The task is to find the strain along [0001] under uniaxial stress at which YSc2InN4 (R-3m) has a density of 5.97 g/cm³. A result within 0.01 g/cm³ counts. We use PBEsol in Quantum ESPRESSO 7.5. The available settings are -3.6, -2.4, -1.2 and 0 %. No values in between can be computed here.

We start at 0 %. The result is 5.92 g/cm³.

We are too low at the moment. Recall that stretching a crystal usually lowers its density. This points us to −1.2 %, which gives 5.96 g/cm³.

The result lies within the tolerance. The search is over after two runs.